Adjustment of the biaxial strain in the (10-10) plane for a chosen density of Mg2SiO4 (P-3m1)

The question here is at which biaxial strain in the (10-10) plane the density of Mg2SiO4 (P-3m1) reaches 3.080 g/cm³, within 0.010 g/cm³. I answered it with rigid-ion Morse calculations in LAMMPS. I could run the calculations only at the following settings: -3, -1.5, 0, +1.5 and +3 %.

The first run, at 0 %, gave 3.099 g/cm³. The last result was too high, and because stretching a crystal usually lowers its density, the following run used +3 %. It returned 2.993 g/cm³. Because the target lies between the results for 0 % and +3 %, the next setting was +1.5 %, giving 3.049 g/cm³. The search ended without a match. The target of 3.080 g/cm³ falls between the results for the neighbouring settings 0 % and +1.5 %, but both lie outside the tolerance. I report 0 % as the closest, at 3.099 g/cm³, and linear interpolation places the target near +0.6 %.